# Finding the shear strain between [001] and [100] that gives Al3AsP2 (Pmm2) the wanted effective hole mass

The aim here is to find the shear strain between [001] and [100] at which Al3AsP2 (Pmm2) has an effective hole mass of 0.304 mₑ, within 0.001 mₑ. The calculations use LDA in Quantum ESPRESSO. Before these calculations, all structures had been relaxed with PBE. We only have calculations at 0, +1.2, +2.4 and +3.6 %, so those are the settings to choose from.

We start at 0 %, which gives 0.410 mₑ. An extreme setting was tried first. The value there is too high. Only one direction is left open. Setting +1.2 % is run next. It yields 0.304 mₑ. That is within the tolerance, so the search stops here.